Finding the pressure that gives SrBiNO2 (I4/mcm) a set volume per atom

At which pressure does SrBiNO2 (I4/mcm) reach a volume per atom of 14.08 Å³, within 0.05 Å³? PBEsol calculations in VASP answer this. The search is restricted to the settings 0, 2.5, 5 and 7.5 GPa.

First, at 0 GPa, the result is 14.87 Å³.

Value too high. Since pressure lowers the volume per atom, next: 2.5 GPa, giving 14.54 Å³.

A linear estimate puts the target at about 6.0 GPa, so 5 GPa is next and gives 14.24 Å³.

A straight line through the last two runs reaches the target near 6.3 GPa. The nearest available setting, 7.5 GPa, gives 13.98 Å³.

Result: no setting found. 14.08 Å³ falls between the values for 5 GPa and 7.5 GPa. Closest: 7.5 GPa (13.98 Å³). Straight-line estimate: about 6.5 GPa.

Each run described so far appears below, first to last.

```
pressure (GPa)  volume per atom (Å³)
0                              14.87
2.5                            14.54
5                              14.24
7.5                            13.98
```